## Screening films that contain arsenic by electron affinity

Goal: an electron affinity of 4.05 eV, within 0.05 eV, among 14 films that contain arsenic. Candidates are calculated singly with HSE06 in VASP 6.6.1. The crystal structures had been relaxed with r2SCAN before these calculations.

The band gap of every candidate is already known from earlier calculations. The table lists these values.

| candidate | crystal structure | film | band gap (eV) |
|---|---|---|---|
| GaIn4As5(11-20) | R3m | 8.5 Å | 1.532 |
| Ga2BAs3(11-20) | P3m1 | 3.9 Å | 2.400 |
| Al2In3As3P2(11-20) | R3m | 4.1 Å | 2.531 |
| Al5As3P2(11-20) | R3m | 4.0 Å | 2.846 |
| AlGa2SbAs2(11-20) | P3m1 | 10.3 Å | 1.236 |
| Al4GaSb2As3(11-20) | R3m | 6.2 Å | 0.780 |
| GaIn2SbAs2(010) | Cm | 8.6 Å | 1.557 |
| GaAlAs2(11-20) | R3m | 8.0 Å | 1.743 |
| Al4Sb3As(11-20) | R3m | 6.4 Å | 0.726 |
| B5SbAs4(11-20) | R3m | 6.9 Å | 1.123 |
| AlTlAsP(11-20) | P3m1 | 8.2 Å | 1.556 |
| Ga2In3Sb2As3(11-20) | R3m | 8.6 Å | 1.420 |
| In3Sb2As(010) | Imm2 | 6.8 Å | 0.943 |
| Al4Sb2AsP(010) | Cm | 8.3 Å | 1.591 |

Earlier results hold a useful trend for films that contain arsenic. Their electron affinities mostly fall as their band gaps rise, so a larger band gap points to a smaller electron affinity, and this guides the choice. First comes Ga2In3Sb2As3(11-20), whose electron affinity is 3.71 eV. The result is too low. With a smaller band gap of 0.943 eV, In3Sb2As(010) is next and gives 4.20 eV. From a straight line through the two latest results, the target lies at a band gap of roughly 1.089 eV. We take B5SbAs4(11-20), with 1.123 eV, and obtain 4.46 eV. The rule of thumb fails for B5SbAs4(11-20), whose result moved away from the target. The band gap is therefore not the only thing that counts. Since the value exceeded the target, AlGa2SbAs2(11-20) was chosen for its larger band gap of 1.236 eV. Its result was 4.04 eV. This is the crystal sought. It was found after four runs.